The task is to find, among 14 films that contain cobalt, one with a net spin moment per atom of 0.88 μB to within 0.07 μB. I run PBEsol in Quantum ESPRESSO for one candidate after another. For each candidate, the density of states near the Fermi level from earlier calculations is:

| candidate | crystal structure | film | DOS within 0.2 eV of the Fermi level (states/eV per atom) |
|---|---|---|---|
| Co3Ni(001) | – | 14 Å, Ni at the surface | 1.19 |
| MnAl2Co(110) | P4/mmm | 4.0 Å | 0.93 |
| Co2Cu3(001) | Immm | 12.2 Å | 0.97 |
| CoNiPt(010) | Imm2 | 7.2 Å | 1.35 |
| MnFe2Co2(001) | C2/m | 4.4 Å | 1.20 |
| CoCu(11-20) | WC type | 12.3 Å | 1.08 |
| Co2Ni3(001) | Immm | 12.2 Å | 1.23 |
| BeCo(110) | CsCl type | 7.3 Å | 0.99 |
| Al2Co(11-20) | CdI2 type | 5.5 Å | 0.89 |
| Co2AgIr(110) | Pmmm | 4.3 Å | 1.13 |
| FeCoNi2(110) | Pmmm | 6.0 Å | 0.93 |
| CoAu(111) | – | 8 Å, Au at the surface | 0.40 |
| FeCo2(001) | I4/mmm | 10.6 Å | 1.29 |
| V2CoSe4(010) | C2/m | 5.0 Å | 0.58 |

In earlier results for films that contain cobalt, the net spin moment per atom was mostly larger when the density of states near the Fermi level was higher. This guides the search. The first candidate is Co3Ni(001), with a net spin moment per atom of 1.42 μB. The result is above the target. Next is Co2Cu3(001), with a lower density of states near the Fermi level of 0.97 states/eV per atom, which gives 0.65 μB. A straight line through the last two results puts the target at a density of states near the Fermi level of about 1.04 states/eV per atom. Of the candidates left, CoCu(11-20) comes nearest, with 1.08 states/eV per atom, and it gives 0.85 μB. This is the crystal I was looking for, so the search ends here.